This section determines the strain along [0001] under uniaxial stress for which Co (hcp) attains a volume per atom of 10.81 Å³, to within 0.01 Å³, using MACE-MPA-0 calculations in MACE 0.3.16. The calculations are possible at the settings -1, 0, +1 and +2 % and at no others.

Starting at 0 %, the calculation returns 10.87 Å³.

So far the value is too high. Since stretching a crystal usually gives it more volume, the next setting should lie on the side that corrects this, and -1 % was chosen. It gave 10.81 Å³.

This result lies close enough to the target, so no further runs are needed.